Determination of the biaxial strain in the (001) plane at which SrCaTi2O6 (Cmmm) attains a target in-plane stress

The biaxial strain in the (001) plane at which the in-plane stress of SrCaTi2O6 (Cmmm) reaches −5.65 GPa, within 0.60 GPa, was sought by calculations at the SevenNet-l3i5 level with SevenNet. Calculations can be performed only at the following settings: -2, -1, +1 and +2 %.

Initially, +2 % was used, and 5.64 GPa was obtained. A value that is too high has been obtained up to this point. Since more stretching needs more tensile stress, the setting −1 % is selected next, and the result is −2.93 GPa. A straight line through the last two runs reaches the target at about −2.0 %. The nearest available setting, −2 %, was used next and gave −5.76 GPa. The target is reached at −2 %, with −5.76 GPa. The search was thus completed after three runs.